**Searching crystals that contain calcium for a target mean nearest-neighbour distance**

This record follows a search through 10 crystals that contain calcium for a mean nearest-neighbour distance of 2.001 Å, within 0.040 Å. Each candidate is calculated in turn with r2SCAN, using the unnamed plane-wave code. The table below gives the mean atomic mass of every candidate, which is known beforehand.

<table>
<tr><th>candidate</th><th>structure</th><th>mean atomic mass (u)</th></tr>
<tr><td>CaLa3Sn2</td><td>P-3m1</td><td>115.7</td></tr>
<tr><td>Ca2MgTe3</td><td>Cc</td><td>81.2</td></tr>
<tr><td>CaZnGeSe3</td><td>P-6</td><td>69.2</td></tr>
<tr><td>CsCa2Nb3O10</td><td>P4/mmm</td><td>40.7</td></tr>
<tr><td>RbCa2Nb3O10</td><td>P4/mmm</td><td>37.8</td></tr>
<tr><td>CaIn2O4</td><td>spinel</td><td>47.7</td></tr>
<tr><td>Ca4Mg3Ge4Pb</td><td>P-43m</td><td>60.9</td></tr>
<tr><td>CaO2</td><td>I4_1/amd</td><td>24.0</td></tr>
<tr><td>CaMg5Se6</td><td>Cm</td><td>53.0</td></tr>
<tr><td>CaCuAuSn2</td><td>Cm</td><td>107.6</td></tr>
</table>

In earlier results for crystals that contain calcium, the mean nearest-neighbour distance was mostly larger when the mean atomic mass was higher. The next candidate is chosen with this in mind.

1. Starting with RbCa2Nb3O10, we obtain 2.061 Å.
2. The result lies above the target, so the search moves to a lower mean atomic mass. CaO2, at 24.0 u, gives 2.025 Å.

This is the crystal we were looking for, and the search ends here.